### Finding the biaxial strain in the (0001) plane that gives NaCNO (R3m) the wanted strain normal to the plane

The task here is to find the biaxial strain in the (0001) plane at which NaCNO (R3m) has a strain normal to the plane of 0.296 %, allowing 0.070 % either way. The calculations use PBEsol in VASP. For this question, I am limited to -1.5, -0.75, +0.75 and +1.5 %.

The first run, at +0.75 %, gives -0.335 %.

My result is too low at this point. Since a crystal that is stretched in a plane usually gets thinner across it, the next setting should be -0.75 %. It gives 0.339 %.

That is close enough to the target of 0.296 %, and I stop after two runs.